The question was at which biaxial strain in the (001) plane the in-plane stress of LiInIr4O8 (F-43m) reaches -1.578 GPa, to within 0.300 GPa. I've tried to answer it with PBE calculations in VASP 6.6.1. Bear in mind that the only settings available for runs are -2, -1, +1 and +2 %.

To begin with I did a run at +1 % and got 1.436 GPa.

So far the value had come out too high. As more stretching needs more tensile stress, the sensible next step was -1 %, and that run gave -1.487 GPa.

That falls within the tolerance, so no further runs were needed.